Finding the right share of Sr replaced by Ca for a chosen volume per atom in SrSe (rock salt)

The aim is to find the share of Sr replaced by Ca that gives SrSe (rock salt) a volume per atom of 29.862 Å³, within 0.200 Å³. This is worked out with a series of calculations using PBEsol in VASP 6.6.1. Only 0, 25, 75 and 100 % are available as settings for the runs.

To begin with, a run at 75 % gives 26.584 Å³. The value is below the target, and it is not yet clear which way the setting should change. At 100 % the result is 25.358 Å³. On a straight line through the last two points, the target sits at about 8 %. The closest setting available is 0 %, with a result of 29.853 Å³. That is close enough, and the search ends.